## A target minimum direct gap among crystals that contain germanium

Among 10 crystals that contain germanium, which reaches a minimum direct gap of 1.49 eV to within 0.20 eV? Calculations with CP2K 2026.2 at the PBE level, one crystal at a time, decide it. These calculations use structures relaxed with r2SCAN.

The known mean atomic mass of each candidate:

| candidate | mean atomic mass (u) |
|---|---|
| Si7GeC8 (P3m1) | 22.8 |
| GeSnO4 (I4_1/a) | 42.6 |
| Ru4Si3Ge (R3) | 70.1 |
| TiGeO4 (P6_3mc) | 30.7 |
| ZrSi2GeO8 (C2/m) | 29.0 |
| ScTaGe2O6 (Fm-3m) | 46.7 |
| SiGeSnTe6 (Cc) | 109.4 |
| SiGeSnS6 (Cc) | 45.8 |
| SiGeSn2O8 (Pmmm) | 38.8 |
| ZrSi2GeO8 (P3) | 29.0 |

For crystals that contain germanium, earlier results mostly pair a higher mean atomic mass with a smaller minimum direct gap, and this guides the search.

1. We start with SiGeSnTe6, which gives 0.50 eV.
2. Below the target, hence Ru4Si3Ge next, whose mean atomic mass of 70.1 u is lower. Result: 0.30 eV.
3. With Ru4Si3Ge, the value went the wrong way, which shows that the mean atomic mass is not the only factor. We go on. Since the value is too low, we pick ScTaGe2O6 with its lower mean atomic mass (46.7 u) and obtain 1.60 eV.

This lies close enough to the target of 1.49 eV, which makes this crystal the answer.